Question: at which share of Si replaced by Ge does the volume per atom of Si (Ia-3) reach 20.595 Å³, within 0.100 Å³? Calculations with Tersoff in LAMMPS are used to find out. We can set up runs at 0, 25, 62.5, 87.5 and 100 % and at no other setting.

First run at 25 %: 18.955 Å³. With the value below target, the next run goes to 0 % to see the trend. It gives 18.333 Å³. A straight line through the last two runs reaches the target at about 91 %. The nearest available setting is 87.5 %, which gives 20.621 Å³. Close enough to 20.595 Å³. Stopped after three runs.